In this example we search 13 crystals that contain tantalum for a formation energy of -3.0650 eV/atom, allowing 0.1000 eV/atom, and we calculate the formation energy of one candidate at a time with LDA in SIESTA.

From earlier calculations we already know the mean nearest-neighbour distance of each candidate, as listed in the following table.

| candidate | mean nearest-neighbour distance (Å) |
|---|---|
| TaAl6W (C2/m) | 2.6637 |
| Ta2O5 (I4/mmm) | 1.8868 |
| TaMoTe4 (P-6m2) | 2.7460 |
| Ta2O5 (Pmm2) | 1.9175 |
| TaMoSe4 (Cm) | 2.5477 |
| TaNbMo2S8 (P-6m2) | 2.4174 |
| KLiTa2O6 (R3) | 2.0115 |
| Ti3TaSi8 (C222) | 2.5112 |
| TaS2 (R-3m) | 2.4430 |
| TaAsI (P3m1) | 2.6475 |
| Ta2SbAsO8 (P1) | 1.9231 |
| TaPb2BiO6 (Fm-3m) | 2.1944 |
| TaSnSe2S2 (C2/m) | 2.5372 |

Since earlier results for crystals that contain tantalum mostly pair a larger mean nearest-neighbour distance with a higher formation energy, we can use the mean nearest-neighbour distance to steer the search among these candidates.

We start with TaMoTe4, whose formation energy comes out as -0.2412 eV/atom. As the last result is too high, we pick KLiTa2O6, whose mean nearest-neighbour distance of 2.0115 Å is smaller, and find -3.1010 eV/atom. The result lies close enough to the target of -3.0650 eV/atom, and this crystal is therefore the one sought.